The aim is to find, among 12 point defects in crystals that contain germanium, one with a defect formation energy of 1.35 eV, within 0.30 eV. Candidates are calculated one after another with r2SCAN+D3(BJ)-ATM in the unnamed plane-wave code. The outward shift of the neighbours of each candidate is known from earlier calculations:

| candidate | crystal structure | defect | mean outward shift of neighbours (Å) |
|---|---|---|---|
| Si2Ge2SnC | P3m1 | Si-on-Ge antisite (3-fold site), −2% biaxial strain in the (0001) plane, cell of 54 atoms | -0.025 |
| CuGeF6 | P-1 | F vacancy (site 2 of 3), cell of 31 atoms | 0.137 |
| ScInSiGeO7 | P1 | O vacancy (site 6 of 7), cell of 32 atoms | -0.109 |
| MgGa2GeN4 | I-4 | Ge vacancy, cell of 39 atoms | 0.344 |
| SiGe4SnN8 | I-4 | Ge vacancy, cell of 27 atoms | 0.064 |
| Zr3Ti3SiGe2 | P-62m | Ti vacancy, cell of 26 atoms | -0.018 |
| Si2Ge3SnN8 | Pm | N vacancy (site 4 of 8), cell of 27 atoms | -0.095 |
| Si3GeSn2N8 | Pm | N vacancy (site 3 of 8), cell of 27 atoms | 0.010 |
| InAgGeSe4 | I-4 | Ag vacancy, cell of 34 atoms | -0.183 |
| SiGeSn2O8 | P2 | Sn vacancy (site 1 of 2), cell of 47 atoms | 0.024 |
| CuIrGeS4 | Imma | Cu vacancy, cell of 27 atoms | -0.007 |
| Si2GeN4 | Imma | Si vacancy (6-fold site), cell of 27 atoms | 0.357 |

In point defects in crystals that contain germanium, as earlier results show, the defect formation energy mostly rises with the outward shift of the neighbours: a larger outward shift of the neighbours goes with a higher defect formation energy. This guides the search. The Si vacancy in Si2GeN4 is calculated first. The result is 9.17 eV. The result is above the target. A crystal with a smaller outward shift of the neighbours is next, the N vacancy in Si3GeSn2N8 at 0.010 Å, and it gives 3.90 eV. The last two results, on a straight line, point to an outward shift of the neighbours of about -0.158 Å. Among those left, the Ag vacancy in InAgGeSe4 is closest with -0.183 Å. Its result is 1.30 eV. This is the crystal the search was aiming for.